Which of 11 crystals that contain titanium has a formation energy of −1.231 eV/atom, within 0.090 eV/atom? I calculate the formation energy candidate by candidate with PBE in CP2K. Earlier calculations give the following mean nearest-neighbour distance for the candidates.

```
candidate  structure  mean nearest-neighbour distance (Å)
Sr3HfTiO7       I4mm                                 2.15
TiTaW2          Pmmm                                 2.77
TiSn3O8           P2                                 2.01
Ti3NiSi4          Pm                                 2.43
TiAlCoAg        P4mm                                 2.58
Ti3AlNi4       Im-3m                                 2.58
Sr2TiSnO6       Pmm2                                 2.11
KTiTeO          Pmm2                                 2.36
Ti6Sn2B        P-62m                                 2.55
Ca2TiSnO6     P4/mmm                                 2.12
Ti2SiGe3      C222_1                                 2.60
```

Guide for the search: among crystals that contain titanium, earlier results show that a larger mean nearest-neighbour distance mostly comes with a higher formation energy.

1. Run 1: Sr3HfTiO7, with a formation energy of −3.197 eV/atom.
2. Too low. The next candidate has a larger mean nearest-neighbour distance: Ti2SiGe3 (2.60 Å). The result is −0.420 eV/atom.
3. The linear estimate points to a mean nearest-neighbour distance of about 2.47 Å. I take Ti3NiSi4, whose mean nearest-neighbour distance of 2.43 Å is nearest among the remaining ones, and get −0.540 eV/atom.
4. Since the result exceeds the target, I choose KTiTeO, with a smaller mean nearest-neighbour distance of 2.36 Å. It yields −1.385 eV/atom.

After four runs I end the search here. By the results so far and the rule I followed, the mean nearest-neighbour distance of the wanted crystal should lie between 2.36 Å and 2.43 Å. None of the remaining candidates has a value in that range. The nearest I came was −1.385 eV/atom, for KTiTeO.